**Selection of a crystal by formation energy from crystals of space group C2**

We screen 11 crystals of space group C2 for a formation energy of -1.677 eV/atom, within 0.060 eV/atom, calculating one candidate after another with PBEsol in VASP.

Each candidate's mean nearest-neighbour distance, as obtained in earlier calculations, is given in the table.

```
candidate,mean nearest-neighbour distance (Å)
TaNb7C4N4,2.2200
Mg2GeSnAs2P2,2.4386
SnCO4,1.6443
In2Cu2SeS3,2.3474
W2MoSi3Ge3,2.6004
Mg2Hg2Ge3PbAs8,2.5020
Sc2ZnTe2Se2,2.5488
Ga2In4Sb3As3,2.5784
Ta2Nb2P3N,2.4091
MgZn5O6,1.9706
Si3CO8,1.5239
```

For crystals of space group C2, earlier results show mean nearest-neighbour distances and formation energies rising together in most cases, and the choice of candidates follows this.

1. The search begins with W2MoSi3Ge3, at -0.205 eV/atom.
2. Too high, so we move to a smaller mean nearest-neighbour distance: MgZn5O6, with 1.9706 Å, gives -1.687 eV/atom.

This lies within tolerance, so this crystal is the one sought.